At which strain along [010] under uniaxial stress does TaVN2 (Imm2) reach a mean nearest-neighbour distance of 2.089 Å, within 0.002 Å? We determine this by PBEsol calculations with SIESTA. No settings other than -4.5, -3, -1.5 and 0 % can be used for a run.

The first run, at 0 %, gives 2.110 Å.

Known from physics: stretching a crystal usually moves its atoms apart. With the current value too high, the search moves to -3 % and obtains 2.089 Å. The result is within the tolerance, which completes the search. In total we made two runs.